## Finding the biaxial strain in the (001) plane that gives GaFe2P (P2_1) a chosen density

Our target is a density of 7.259 g/cm³ for GaFe2P (P2_1), with a tolerance of 0.020 g/cm³. The setting we vary is the biaxial strain in the (001) plane, and each run uses PET-OMat-S in UPET. The available settings are 0, +1.5, +3 and +4.5 %. Calculations at any other setting cannot be requested.

A first run at 0 % yields 7.493 g/cm³.

The current value is too high. Since stretching a crystal usually lowers its density, the next setting has to lie on the side that corrects this, which is +1.5 %. It gives 7.374 g/cm³.

From a straight line through the last two points, the target should lie near +2.9 %. The nearest setting we can use is +3 %, and it gives 7.249 g/cm³.

Since this is close enough to 7.259 g/cm³, within the tolerance, no further runs are needed. The search took three runs in total.